### Selecting a crystal from crystals of two elements by its shear modulus

I search 12 crystals of two elements for a shear modulus of 49 GPa, within 5 GPa, calculating each candidate in turn with PBE+D3(BJ) in VASP. From earlier calculations I already have the mean nearest-neighbour distance for every candidate:

| candidate | mean nearest-neighbour distance (Å) |
|---|---|
| GeO2 (P4_2/mnm) | 1.895 |
| MgI2 (R-3m) | 2.911 |
| MoS2 (R3m) | 2.399 |
| WO2 (rutile) | 1.978 |
| HfSe2 (P6_3/mmc) | 2.685 |
| GaSe (R3m) | 2.460 |
| SnS2 (CdI2 type) | 2.582 |
| CdCl2 (CdI2 type) | 2.655 |
| ZrSe2 (Pa-3) | 2.697 |
| CdO (P4_2/mnm) | 2.181 |
| ZnS (zinc blende) | 2.329 |
| HfSe2 (P2_1/c) | 2.661 |

In earlier results for crystals of two elements, the shear modulus mostly went down when the mean nearest-neighbour distance went up. This guides the search.

My first run is for CdCl2, and the result is 10 GPa. That is too low, so I take a crystal with a smaller mean nearest-neighbour distance next: MoS2, whose mean nearest-neighbour distance is 2.399 Å. It gives 46 GPa. The result lies within the tolerance, so this crystal is the one sought.